**Finding the share of Cl replaced by I that gives CsCl (CsCl type) a chosen band gap**

We look for the share of Cl replaced by I that brings the band gap of CsCl (CsCl type) to 3.91 eV, allowing a tolerance of 0.03 eV. The calculations use PBEsol in VASP 6.6.1. Calculations are available only at 0, 25, 50, 75 and 100 %, so the answer has to be one of these settings.

Starting at 0 %, we find 5.22 eV. Too high at the outermost setting: the remaining candidates all lie on one side. Moving to 25 %, we obtain 4.45 eV.

A straight line through the last two runs reaches the target at about 43 %. The nearest available setting is 50 %, which gives 4.01 eV. The last step went the right way but not far enough, so we move on to 75 %. It gives 3.93 eV. That is close enough to 3.91 eV, and the search stops after four runs.

The runs described above are listed below in the order in which they were carried out.

```
share replaced (%)  band gap (eV)
0                            5.22
25                           4.45
50                           4.01
75                           3.93
```